Target for this series: a mean nearest-neighbour distance of 2.0096 Å for GaInN2 (P3m1), within 0.0010 Å, by adjusting the share of In replaced by Y. Calculations are done with PBEsol in Quantum ESPRESSO. Calculations could be carried out only at the following settings: 0, 33.3, 66.7 and 100 %.

The initial run at 100 % returned 2.0204 Å. Because the first run was made at the extreme setting and its result was too high, the search can proceed in one direction only. The run at 33.3 % followed and gave 2.0003 Å.

According to a linear estimate based on the last two runs, the target lies at about 64 %. The nearest possible setting is 66.7 %, and it gave 2.0091 Å. The target is thus met within the tolerance, and the search concludes.